Among 11 crystals of space group I-4m2, we looked for one with a Fermi velocity of 11.533 ×10⁵ m/s, within 0.300 ×10⁵ m/s. The Fermi velocity was calculated with PBE in VASP, candidate by candidate. For each candidate, the mean atomic mass was known in advance. The table gives it.

```
candidate  mean atomic mass (u)
MnFePd2                      81
SnPb                        163
TiAl2Ag                      52
NiPtSi                       94
TiAlAgRu                     71
GaSn                         94
SnSb                        120
NbNiSi2                      52
FeCoNi2                      58
TaAlAgRu                    104
AlNiAu                       94
```

Among crystals of space group I-4m2, a higher mean atomic mass had mostly gone with a higher Fermi velocity in earlier results. We used this to choose.

GaSn was calculated first. The Fermi velocity was 10.988 ×10⁵ m/s.

Below the target. A crystal with a higher mean atomic mass was needed. We took TaAlAgRu (104 u), which gave 3.161 ×10⁵ m/s.

TaAlAgRu did not follow the rule. Its result moved away from the target. Mean atomic mass alone did not decide the outcome. We continued. Since the result was too low, we chose SnPb, with a higher mean atomic mass of 163 u. It gave 11.531 ×10⁵ m/s.

This crystal met the target of 11.533 ×10⁵ m/s. The search ended.